## Which of the crystals that contain tellurium has the required formation energy

Target: a formation energy of −0.3915 eV/atom, within 0.0500 eV/atom, among 10 crystals that contain tellurium. Candidates were calculated one by one with MACE-MPA-0 in MACE 0.3.16.

For all candidates the mean atomic mass is already available:

| candidate | structure | mean atomic mass (u) |
|---|---|---|
| Sr5TeSe4 | I4/m | 88.2 |
| Zn6TeSe4S | P3m1 | 72.3 |
| LaAgPbTeO6 | F-43m | 67.8 |
| Zr2GaBiTe2 | P-4m2 | 119.4 |
| MgCd2Te3 | I-4m2 | 105.3 |
| GeSnTe2 | R-3m | 111.6 |
| ZnCdPb10Te12 | C2/m | 157.5 |
| Pb2TeSe | P2/m | 155.2 |
| Sc3Ge2BiTe4Se4 | Pmm2 | 94.0 |
| GaInTe3 | Cc | 113.5 |

Going by earlier results for crystals that contain tellurium, candidates with a higher mean atomic mass should mostly have a higher formation energy, so the choice is made on that basis.

The first candidate is Zn6TeSe4S, with a formation energy of −0.6757 eV/atom. Since the value falls short, we chose Sr5TeSe4, with a higher mean atomic mass of 88.2 u, and obtained −1.9999 eV/atom. The result for Sr5TeSe4 moved away from the target, against the rule of thumb, so the mean atomic mass is not all that counts. The search continues. Since the value falls short, we chose Pb2TeSe, with a higher mean atomic mass of 155.2 u, and obtained −0.4921 eV/atom. Below the target, hence a higher mean atomic mass: ZnCdPb10Te12, with 157.5 u, gives −0.3830 eV/atom. That identifies the crystal sought, and no further candidates are needed.